At which biaxial strain in the (010) plane does the density of GaInN2 (Cm) reach 6.431 g/cm³, within 0.010 g/cm³? We answer this with PBEsol calculations in VASP. Only a fixed set of settings can be used. These are -1.2, 0, +1.2 and +2.4 %.

The first setting is 0 %. It gives 6.632 g/cm³. The last run gives a value that is too high. The next setting follows from the fact that stretching a crystal usually lowers its density. It is +2.4 %, and it gives 6.428 g/cm³. The result lies within the tolerance of the target value. We stop.